# Selecting from crystals of space group R-3 by longitudinal speed of sound

The question is which of 10 crystals of space group R-3 has a longitudinal speed of sound of 2.7 km/s, within 0.2 km/s. The longitudinal speed of sound is calculated for one candidate at a time with PET-OMat-S in UPET 0.3.1. The table below lists the volume per atom for each candidate, taken from earlier calculations.

| candidate | volume per atom (Å³) |
|---|---|
| LiAlC2O6 | 9.0 |
| Al10CuW | 15.7 |
| MgSnO3 | 11.7 |
| La3Ni2 | 25.5 |
| MgSiO3 | 9.1 |
| MgGeO3 | 10.1 |
| Ba2Zr2Hf3O12 | 14.4 |
| Ni3PtAs8 | 16.8 |
| V3CrTe6 | 24.9 |
| Li2TaSbO6 | 10.8 |

Guiding the choice is a trend seen in earlier results for crystals of space group R-3, where a larger volume per atom mostly goes with a lower longitudinal speed of sound. First in line is MgSiO3, whose longitudinal speed of sound is 9.7 km/s. Since the result is above the target, the next candidate has a larger volume per atom. The choice is V3CrTe6 (24.9 Å³), which gives 3.3 km/s. Too high. Next comes La3Ni2, whose volume per atom is larger, at 25.5 Å³, and its result is 2.7 km/s. Its value matches the target of 2.7 km/s within the tolerance, so the search ends here.